We calculate the density of states near the Fermi level of 10 crystals of space group P-6m2 that contain tin one after the other with r2SCAN+rVV10 in VASP, until a value lies within 0.02 states/eV per atom of 0.41 states/eV per atom. The geometries come from a prior relaxation with r2SCAN.

The following table gives the known mean atomic mass of every candidate.

| candidate | mean atomic mass (u) |
|---|---|
| Ag3Au3Sn2 | 143.99 |
| Al2CdSnO6 | 38.11 |
| AgAu2Sn | 155.13 |
| Ag3Pd3Sn2 | 110.04 |
| Ni4GeSn | 71.02 |
| Ga2CdSnO6 | 46.66 |
| In2CuSnO6 | 50.79 |
| Ni3Ag3Sn2 | 92.14 |
| In2CdSnO6 | 55.68 |
| Cu3Ag3Sn2 | 93.96 |

Earlier results show a trend for crystals of space group P-6m2 that contain tin. Those whose mean atomic mass is higher mostly have a higher density of states near the Fermi level, and this guides the selection.

First, Ga2CdSnO6 is calculated. Its density of states near the Fermi level is 0.09 states/eV per atom.

That is too low, so a crystal with a higher mean atomic mass comes next: Ag3Pd3Sn2, with a mean atomic mass of 110.04 u. It gives 0.41 states/eV per atom.

The search therefore ends: this is the crystal sought.